# Step by step: reaching a chosen work function in NbWS4 (single layer) by changing the biaxial strain in its plane

Here we search for the biaxial strain in its plane that gives NbWS4 (single layer) a work function of 5.995 eV, with a tolerance of 0.010 eV, by running PBEsol calculations in VASP. Runs are available at 0, +1, +2 and +4 % and at no other settings.

To begin, we try 0 %. The result is 5.925 eV. The value from the first run, made at the end of the range, is too low. The remaining settings all lie on one side, so +2 % comes next. It yields 5.967 eV. A linear estimate from the last two runs points to about +3.3 %. The nearest setting available is +4 %, and there the result is 6.018 eV. No setting reaches the target within the tolerance. The target of 5.995 eV lies between the results for the neighbouring settings +2 % and +4 %, but neither result is close enough. The closest is +4 %, with 6.018 eV. A straight line between the two results reaches the target at about +3.1 %.